For Ga4As3P (R3m), the question is which biaxial strain in the (0001) plane gives a minimum direct gap of 0.52 eV within 0.01 eV. Each run is a PBEsol+D3 calculation in SIESTA 5.4.2. The geometries were relaxed with PBE prior to these calculations. Calculations are available only at -0.5, 0, +0.5 and +1 %.

Starting at 0 %, the run gives 0.47 eV. This is too low, and one run does not show which way to go, so a second run is made at +0.5 %. It gives 0.43 eV. A straight line through the last two runs reaches the target at about -0.63 %. The nearest available setting, -0.5 %, gives 0.52 eV. This value is close enough to 0.52 eV, so no further runs are needed. Total: three runs.